Goal: an ionisation energy of 5.041 eV for NaBeAs (P6_3/mmc), within 0.005 eV, by choosing the thickness of a film with (11-20) faces. Method: HSEsol, run in VASP 6.6.1. Structure relaxation was done separately, with r2SCAN. Runs are available only at 3.8, 5.7, 7.6 and 9.6 Å.

The search starts at 5.7 Å, which gives 4.937 eV. Too low so far. We cannot yet tell which way to move. The second run, at 3.8 Å, yields 4.648 eV. The last step went the wrong way. So the next run is at 9.6 Å, on the other side. It gives 5.044 eV. The result is close enough to 5.041 eV. The search is complete after three runs.